The goal is a longitudinal speed of sound of 3.7 km/s, within 0.1 km/s. There are 10 crystals of the CsCl type to choose from, and each is calculated with PET-OMAD-S in UPET 0.3.1 only when needed. For every candidate, the mean atomic mass is already available:

```
candidate	mean atomic mass (u)
CsCl	84.18
CsAu	164.94
VMo	73.45
HfCu	121.02
VCr	51.47
VW	117.39
TaMo	138.45
MgHg	112.45
BeNi	33.85
ScRu	73.01
```

Among crystals of the CsCl type, earlier results show that a higher mean atomic mass mostly goes with a lower longitudinal speed of sound. We use this to choose the next candidate. The first candidate is VMo, with a longitudinal speed of sound of 5.7 km/s. Too high. A higher mean atomic mass is needed, so HfCu (121.02 u) is next, giving 3.7 km/s. Here the search ends, since this is the crystal we wanted.